Target: a transverse strain of 1.0 % for MgZn3Cd2O6 (Cm), within 0.1 %. The setting varied is strain along [001] under uniaxial stress, and the transverse strain is calculated with PBEsol using VASP. Only the following settings can be checked: -3, -1.5, +1.5 and +3 %.

The first run, at +1.5 %, gives −0.6 %. At this stage the value is too low. Given that a crystal that is stretched in one direction usually shrinks across it, −1.5 % is the setting to try. It returns 0.6 %. The next setting comes from a straight line through the last two runs, which hits the target at roughly −2.5 %. Nearest available is −3 %, with 1.2 %. Between −3 % and −1.5 %, which are adjacent settings, the results straddle the target of 1.0 %. Neither falls within tolerance, so the search stops with no setting found. −3 % comes closest with 1.2 %, and a straight line between the two results gives roughly −2.5 %.

Run log, in chronological order:

\begin{tabular}{lr}
\hline
strain (\%) & transverse strain (\%) \\
\hline
1.5 & -0.6 \\
-1.5 & 0.6 \\
-3 & 1.2 \\
\hline
\end{tabular}